Tuning the volume per atom of Zn5Se4S (R3m) by biaxial strain in the (0001) plane

To see at which biaxial strain in the (0001) plane Zn5Se4S (R3m) attains a volume per atom of 21.99 Å³, within 0.02 Å³, we run a sequence of calculations with PET-MAD-S 1.6+D3(BJ) in UPET 0.3.1. It is worth stating the constraint explicitly: the only settings available for runs are -0.5, 0, +0.5 and +1 %.

The first run, at 0 %, gives 21.70 Å³. The value so far is too low. Since stretching a crystal usually gives it more volume, the next setting should lie on the side this indicates, and so we take +0.5 %, which gives 21.85 Å³. Treating the last two runs as lying on a straight line, the target falls at about +0.97 %. At +1 %, the nearest available setting, we find 22.00 Å³. This is within the tolerance, and the search is complete after three runs.